The aim is to find the biaxial strain in the (111) plane at which the in-plane stress of Pd (fcc) comes to -4.0 GPa, within 0.5 GPa, using MEAM calculations in LAMMPS. Calculations can be carried out only at the following settings: -1.5, -0.75, +0.75 and +1.5 %.

The first run, at +0.75 %, gives 2.0 GPa.

It is known that more stretching needs more tensile stress. With the current value too high, the search moves to -0.75 %, and the run returns -2.3 GPa.

From a linear estimate through the last two runs, the target lies near -1.34 %. The run at -1.5 %, the closest available, gives -5.0 GPa.

Since -1.5 % and -0.75 % are adjacent settings whose results enclose the target of -4.0 GPa, no further setting can be tried, and neither result is within the tolerance. The closest value is -5.0 GPa, from -1.5 %. By linear interpolation, the target would be reached at about -1.22 %.

For reference, the complete set of runs is collected here in the order they were made.

| strain (%) | in-plane stress (GPa) |
|---|---|
| 0.75 | 2.0 |
| -0.75 | -2.3 |
| -1.5 | -5.0 |